Calculations with LAMMPS, using rigid-ion Morse, are employed to determine the biaxial strain in the (110) plane at which the density of Ba6SiGeO10 (I-42m) equals 5.762 g/cm³ to within 0.007 g/cm³. Calculations are, however, available only at -1, -0.5, 0, +0.5 and +1 %, so the answer must be drawn from these settings alone.

A first calculation at 0 % produces 5.776 g/cm³.

Because stretching a crystal usually lowers its density, a value that is too high indicates which side of the range to explore. The next run, at +0.5 %, yields 5.740 g/cm³.

Thus no available setting reproduces the target of 5.762 g/cm³ to within the tolerance. It lies between the values obtained for the adjacent settings 0 % and +0.5 %. The closer is 0 %, with 5.776 g/cm³, and interpolating in a straight line between the two gives about +0.19 %.